Among 14 crystals that contain sulfur, a crystal with a density of 6.39 g/cm³ (tolerance 0.30 g/cm³) was sought. Each candidate was calculated in turn with PBEsol in VASP 6.6.1.

The mean atomic mass of each candidate was already known and is listed below.

```
candidate     structure  mean atomic mass (u)
CdSnPbS3           I4mm                 89.08
MgSc4CdS8         F-43m                 40.93
Hg2SeS           P4/nmm                128.05
ZnCd5S6            P31m                 68.32
Cd6Te5S            P31m                112.04
Li6SeS2          I4/mmm                 20.53
Pb5Se4S            R-3m                138.39
Li2CS3             C2/c                 20.35
Sr2IrS2O2        I4/mmm                 66.23
Cu2SiGeAs2S2        R3m                 55.22
K2Ag4S3            C2/m                 67.32
BaNa4S2I2        P4/mmm                 60.80
TlAuS2         P6_3/mmc                116.37
MgZnCd2S4           R3m                 55.34
```

For crystals that contain sulfur, earlier results indicated that the density was mostly higher where the mean atomic mass was higher. The search made use of this. A first calculation for K2Ag4S3 returned 5.07 g/cm³. The value was below the target. CdSnPbS3 followed, with a higher mean atomic mass of 89.08 u, and yielded 6.33 g/cm³. This crystal satisfied the criterion, and the search was closed.